Adjusting the biaxial strain in the (0001) plane to bring NaCNO (R3m) to a target density

At what biaxial strain in the (0001) plane does the density of NaCNO (R3m) reach 1.832 g/cm³, within 0.004 g/cm³? To be settled by PBEsol calculations in Quantum ESPRESSO. We are restricted to -1, 0, +1 and +2 %. Any other setting cannot be run.

Began at 0 % and got 1.890 g/cm³. +1 % next, because the value is too high and stretching a crystal usually lowers its density. Result: 1.861 g/cm³.

The last two runs, joined by a straight line, meet the target at roughly +2.0 %. Using +2 %, the nearest available, gives 1.833 g/cm³. That meets the target of 1.832 g/cm³ within tolerance. No further runs needed.